The question is which of 9 crystals of space group P4mm has a net spin moment per atom of 1.91 μB, within 0.06 μB. The net spin moment per atom is calculated with r2SCAN in VASP 6.6.1, one candidate at a time. Before these calculations, all structures were relaxed with PBE.

The density of states near the Fermi level of each candidate is known from earlier calculations. The values are listed below.

```
candidate    DOS within 0.2 eV of the Fermi level (states/eV per atom)
FeCo2Pd                                                            0.8
TiCoCuPt                                                           0.3
Cd3CoCu3Ag                                                         0.3
CoIrBi2O6                                                          0.5
AlInCoCu                                                           0.3
MnFe3Pd2Pt2                                                        0.6
MnCu3Sb2                                                           0.3
TiAlCoNi                                                           0.5
Mn2FeNi4Pt                                                         0.6
```

Earlier results for crystals of space group P4mm show a trend. Those with a higher density of states near the Fermi level mostly have a larger net spin moment per atom. This guides the choice of candidates.

The first calculation is for AlInCoCu. The result is 0.18 μB.

The last result is too low. A crystal with a higher density of states near the Fermi level is next. This is MnFe3Pd2Pt2, with a density of states near the Fermi level of 0.6 states/eV per atom. It gives 1.87 μB.

The condition is fulfilled by this crystal. No further candidates are examined.